I had 12 crystals that contain indium and wanted one with a formation energy of −0.562 eV/atom, give or take 0.050 eV/atom. Using r2SCAN in GPAW 26.7.0, I calculated the formation energy for one candidate after another.

I started from the known mean atomic mass of each candidate:

```
candidate             mean atomic mass (u)
GaIn2Te3 (Immm)                        114
In2Si (antifluorite)                    86
YSc3InN5 (Imm2)                         41
Sr4AlIn3Sn4 (P3m1)                     100
GaInS3 (Cc)                             56
YInN2 (P-3m1)                           58
ScInN2 (Cmmm)                           47
ZnInPTe (R3m)                           85
Al3In (Cu3Au type)                      49
LaIn2 (Imma)                           123
InPd2 (P6_3/mmc)                       109
Al2GaInS6 (R3)                          43
```

Earlier results offer a useful hint for crystals that contain indium. Those with a higher mean atomic mass mostly also have a higher formation energy, so I chose with that in mind.

I began with GaIn2Te3 and got −0.334 eV/atom. The result is above the target, so I picked Sr4AlIn3Sn4, whose mean atomic mass is lower at 100 u. It gives −0.602 eV/atom. So this is the crystal the search was meant to find.